# Biaxial strain in the (10-10) plane needed for the target density of Zn2GeSnO6 (R3)

We look for the biaxial strain in the (10-10) plane at which Zn2GeSnO6 (R3) has a density of 7.04 g/cm³, within 0.03 g/cm³. All runs use rigid-ion Morse in LAMMPS. Calculations can be run at -3, -1.5, 0, +1.5 and +3 % and at no other settings.

At 0 %, the first run gives 6.80 g/cm³. The value so far is too low. Since stretching a crystal usually lowers its density, the next run used −1.5 %, which gave 6.92 g/cm³. A straight line through the last two runs reaches the target at about −3.0 %. The nearest available setting, −3 %, gives 7.05 g/cm³. This is close enough to the target, and the search ends after three runs.